### Finding the strain along [010] under uniaxial stress at which W2Mo (Fmmm) attains a chosen Fermi velocity

The aim here is to find at which strain along [010] under uniaxial stress the Fermi velocity of W2Mo (Fmmm) comes to 8.158 ×10⁵ m/s, within 0.010 ×10⁵ m/s. I answer this with r2SCAN calculations in VASP 6.6.1. Calculations can be carried out only at the following settings: -0.75, 0, +0.75 and +1.5 %.

The first run, at 0 %, gave 8.092 ×10⁵ m/s. With the result below the target and no direction yet known, I tried -0.75 % next, which gave 8.162 ×10⁵ m/s. This is close enough to 8.158 ×10⁵ m/s to fall within the tolerance, so no further runs were needed. Between the computed settings, 8.158 ×10⁵ m/s would be reached exactly at approximately -0.707 %.